This search looks for the biaxial strain in the (001) plane at which the in-plane stress of V2WO8 (Cmm2) comes to 3.8 GPa, to within 0.4 GPa. MACE-MPA-0 calculations, run in MACE 0.3.16. We can compute at -1, -0.5, +0.5 and +1 %, and at no setting in between.

The starting run, at +0.5 %, yields 1.8 GPa. As more stretching needs more tensile stress, a value that is too low calls for a step toward +1 %. That run gives 3.6 GPa. That meets the target of 3.8 GPa within tolerance. Search closed after two runs.